Matching a prescribed band gap within crystals that contain gallium

Which of 13 crystals that contain gallium has a band gap of 1.471 eV, to within 0.060 eV? The band gap is obtained candidate by candidate from WC calculations in GPAW. The calculations start from structures that had already been relaxed with PBE. The candidates and their previously known mean atomic mass are as follows.

| candidate | mean atomic mass (u) |
|---|---|
| TiGa5Co (P4/mmm) | 65 |
| GaInPt (half-Heusler) | 127 |
| ZnGa2PbO6 (P-6m2) | 51 |
| Ga3InO6 (Cm) | 42 |
| Al3GaB2AsP5 (Cm) | 34 |
| GaInSbAs (R3m) | 95 |
| Al2Ga2SbAs3 (Cm) | 67 |
| Ga3InP4 (Cm) | 56 |
| YGa2InN4 (Cm) | 50 |
| Al3GaB2As6 (Cm) | 52 |
| AlGaO3 (Cm) | 29 |
| Al2GaIn3AsP5 (Cm) | 58 |
| Ga3In3As4P2 (C222) | 76 |

Earlier results for crystals that contain gallium show that those with a higher mean atomic mass mostly have a smaller band gap. This trend guides the choice of candidates. The search begins with Ga3InP4, whose band gap comes out as 0.850 eV. A result below the target calls for a crystal with a lower mean atomic mass. The next candidate, Ga3InO6 (42 u), gives 1.436 eV. The result matches the target of 1.471 eV within the tolerance, so this is the crystal that was looked for.